Target: an in-plane stress of -1.6 GPa (tolerance 0.2 GPa) for Pb2SeS (P4/nmm), adjusted through the biaxial strain in the (001) plane. Method: PBEsol, Quantum ESPRESSO 7.5. Calculations are available only at -1, -0.5, +0.5 and +1 %.

A first run was made at +0.5 %. It gives 0.7 GPa. The value obtained so far is too high, and more stretching needs more tensile stress. The search therefore moved to -0.5 %, where the result is -0.8 GPa. A straight line through the last two runs reaches the target at about -1.03 %. The nearest available setting is -1 %, which gives -1.6 GPa. This meets the target within the tolerance, so the search terminates.